Finding a crystal with a target minimum direct gap among crystals of space group P3m1

We have 11 crystals of space group P3m1 and want one with a minimum direct gap of 1.75 eV, give or take 0.08 eV. Each candidate gets its own PBE calculation in VASP 6.6.1.

The table below shows the formation energy of every candidate, taken from earlier calculations.

| candidate | formation energy (eV/atom) |
|---|---|
| Sc2GaInN4 | -0.8726 |
| MgHgSe2 | -0.7123 |
| ScAlO3 | -3.1238 |
| LiAlO2 | -2.4993 |
| LaBiS3 | -1.1961 |
| MgCd2TeSe2 | -0.7154 |
| ScInPN | -0.6398 |
| Mg8Te3Se4S | -1.1066 |
| La3Sc2InN6 | -1.1096 |
| Al3B3PN5 | -0.8212 |
| La5AlO9 | -3.1560 |

The search draws on a trend in earlier results for crystals of space group P3m1. Those with a higher formation energy mostly show a smaller minimum direct gap.

We begin with La3Sc2InN6, which gives 0.62 eV. To raise the value, we try LiAlO2, with a formation energy of -2.4993 eV/atom, which is lower. It returns 2.00 eV. Too high. We turn to LaBiS3, whose formation energy is higher at -1.1961 eV/atom, and obtain 1.64 eV. The search rule and the data collected over three runs agree on where to look: a formation energy between -2.4993 eV/atom and -1.1961 eV/atom. The list of untried candidates, however, holds nothing in that interval, and the search ends there. Of all the crystals tested, LaBiS3 comes closest, with 1.64 eV.